## Adjusting biaxial strain in the (0001) plane to reach a target density in SnSe2 (P6_3mc)

This search looks for the biaxial strain in the (0001) plane that brings the density of SnSe2 (P6_3mc) to 5.909 g/cm³ within 0.020 g/cm³. All runs use MACE-MPA-0+D3(BJ) in MACE 0.3.16. Runs are possible only at the following settings: -4.5, -3, -1.5 and 0 %.

The search begins at -3 %, which gives 6.184 g/cm³. Our value at this stage is too high, and stretching a crystal usually lowers its density. The next setting is therefore -1.5 %, with a result of 6.033 g/cm³.

A straight line through the last two runs reaches the target at about -0.3 %. The nearest available setting is 0 %, which gives 5.900 g/cm³. With this result inside the tolerance, no further runs are needed.